## Search among crystals that contain chlorine by density

Using SIESTA and PBEsol+D3(BJ), the density of 10 crystals that contain chlorine is calculated one candidate at a time until a value of 3.452 g/cm³ within 0.070 g/cm³ is found.

The table below lists the known mean atomic mass of each candidate.

| candidate | structure | mean atomic mass (u) |
|---|---|---|
| NaCl | rock salt | 29.2 |
| KClO3 | P2_1/m | 24.5 |
| Cs2Tl2BrCl5 | I4mm | 93.2 |
| Rb2LiBiCl6 | P4/mmm | 60.0 |
| Cs2NaLaCl6 | Fm-3m | 64.0 |
| Na2BrCl | P4/mmm | 40.3 |
| Cd2BrCl3 | P-6m2 | 68.5 |
| Zn6P3BrCl2 | P31m | 53.0 |
| Ca2BrCl3 | P-6m2 | 44.4 |
| Na4Br3Cl | Pm-3m | 45.9 |

For crystals that contain chlorine, earlier results indicate that the density is mostly higher where the mean atomic mass is higher. Candidates are chosen accordingly.

Calculation of the first candidate, Cd2BrCl3, yields 3.822 g/cm³.

As the last value lies above the target, Rb2LiBiCl6, with a lower mean atomic mass of 60.0 u, follows. It yields 3.419 g/cm³.

This result is close enough to 3.452 g/cm³, and the crystal is taken as the one sought. In total, two runs were made.